## Finding the biaxial strain in the (11-20) plane that gives LiNbO3 (R3c) a chosen maximum zone-centre phonon frequency without LO shift

The biaxial strain in the (11-20) plane is varied until the maximum zone-centre phonon frequency without LO shift of LiNbO3 (R3c), calculated with HSE06 in the unnamed plane-wave code, lies within 0.5 cm⁻¹ of 912.5 cm⁻¹. Calculations are available only at -1, -0.5, 0, +0.5 and +1 %.

At 0 %, the first run gives 914.9 cm⁻¹.

The result lies above the target, and one run cannot tell which way to move. Trying −1 % gives 920.1 cm⁻¹.

The last two runs, joined by a straight line, point to about +0.46 %. At +0.5 %, the nearest available setting, the value is 912.4 cm⁻¹.

The search therefore ends, since the result is within the tolerance.